At which share of Se replaced by S does the maximum zone-centre vibration frequency of Bi2Se3 (Pnma) reach 268.76 cm⁻¹, within 4.00 cm⁻¹? Calculations with PBEsol in the unnamed plane-wave code answer this. Calculations can be run at 0, 33.3, 66.7, 83.3 and 100 % only.

Starting at 83.3 % gives 279.82 cm⁻¹. Too high, with no direction known from one run. A second run at 100 % yields 288.89 cm⁻¹. The last two runs, joined by a straight line, put the target at about 63 %. The run at 66.7 %, nearest available, gives 268.83 cm⁻¹. This meets the target within the tolerance. The search ends after three runs.